The search looks among 12 crystals of four elements for one with a formation energy of -1.19 eV/atom, within 0.07 eV/atom. Candidates are calculated one by one with PBEsol in SIESTA 5.4.2.

The table lists the volume per atom of each candidate from earlier calculations.

| candidate | volume per atom (Å³) |
|---|---|
| Mg6SiTe2C (Fm-3m) | 21.378 |
| Ga4SbAs2P3 (Cm) | 23.221 |
| Li16Ta2N8O (R-3) | 9.722 |
| Zr4HfP3C2 (R-3m) | 15.716 |
| ZnCd3Te2Se2 (P3m1) | 29.934 |
| Sr2Cu2SiGe (Pmm2) | 22.398 |
| Mn2Pb2AsP (P4mm) | 20.150 |
| MgZnCdTe3 (P3m1) | 32.301 |
| La2CdSiO6 (R-3) | 12.282 |
| TiTaCo2Si2 (P2_1/m) | 12.823 |
| TiVW2Se8 (Cmm2) | 21.569 |
| Hf3TiCN3 (I4mm) | 11.208 |

The choice among crystals of four elements is guided by earlier results. Within crystals of four elements, a larger volume per atom mostly comes with a higher formation energy. For TiVW2Se8, the first candidate, the formation energy comes out as -0.42 eV/atom. Since the value is above the target, Zr4HfP3C2 is chosen for its smaller volume per atom of 15.716 Å³. Its result is -1.22 eV/atom. The search ends with this crystal, which meets the target of -1.19 eV/atom after two runs.